At what biaxial strain in the (010) plane does Ga3In2AsP4 (Imm2) reach a minimum direct gap of 0.98 eV, to within 0.01 eV? Calculations with revPBE in SIESTA can settle this. The crystal structures were relaxed beforehand with PBE, not with the method used for these values. For this one, runs can be done at -1.6, -0.8, 0, +0.8 and +1.6 % and nowhere in between.

Starting at -0.8 %, the run gives 0.96 eV. Too low, but a single run doesn't show the trend. A second run at +0.8 % gives 0.74 eV. The result moved away from the target, so I went the other way, to -1.6 %, which gives 0.98 eV. That is within the tolerance, so the search stops here.